**Density of SiBr4 (P2_1/c) as a function of pressure**

Calculations with r2SCAN+D3(BJ) in VASP 6.6.1 are used to find the pressure at which SiBr4 (P2_1/c) has a density of 3.819 g/cm³, within 0.020 g/cm³. Calculations can be carried out at 0, 0.5, 1 and 1.5 GPa and at no other settings.

The initial calculation is performed at 0 GPa and yields 3.458 g/cm³. Because pressure raises the density, and the value so far is too low, the search was moved to 0.5 GPa. A value of 3.659 g/cm³ was found. A straight-line estimate through the last two points gives about 0.90 GPa. The nearest available setting is 1 GPa, and it yields 3.809 g/cm³. The target of 3.819 g/cm³ is thereby met within the tolerance. No further runs are needed.

A complete list of the runs, in the order in which they were carried out, is given below.

```
pressure (GPa)  density (g/cm³)
0                         3.458
0.5                       3.659
1                         3.809
```